Among 12 crystals that contain aluminium, one with a shear modulus of 155.10 GPa (tolerance 5.00 GPa) is sought. The shear modulus is calculated candidate by candidate using PBEsol in VASP 6.6.1. Each candidate's formation energy is already known from earlier work and is given in the table below.

| candidate | structure | formation energy (eV/atom) |
|---|---|---|
| Al2InAs2P | Cm | -0.379 |
| Sc5AlN6 | P-3m1 | -1.938 |
| Ba3Al3SiGe2H3 | R3 | -0.548 |
| Li2TiAl | Heusler | 0.088 |
| AlCuGe | half-Heusler | 0.067 |
| AlGa2AsP2 | P3m1 | -0.407 |
| Al4RuOs3 | Im-3m | -0.440 |
| AlGaH6 | Imma | 0.101 |
| Al3Ga2BAs6 | P31m | -0.263 |
| AlIn2As3 | P3m1 | -0.253 |
| Zr2AlB6 | R-3m | -0.689 |
| Al4CN2O | I-42m | -1.378 |

Earlier results for crystals that contain aluminium show that those with a higher formation energy mostly have a lower shear modulus, which guides the choice of candidate.

1. AlGaH6 is tried first and gives 29.96 GPa.
2. As the result is too low, the search moves to a lower formation energy, choosing Al4CN2O (-1.378 eV/atom). This gives 99.02 GPa.
3. Too low, so Sc5AlN6 is chosen next for its lower formation energy of -1.938 eV/atom. Its result is 158.40 GPa.

The search is complete after three runs, as this is the crystal sought.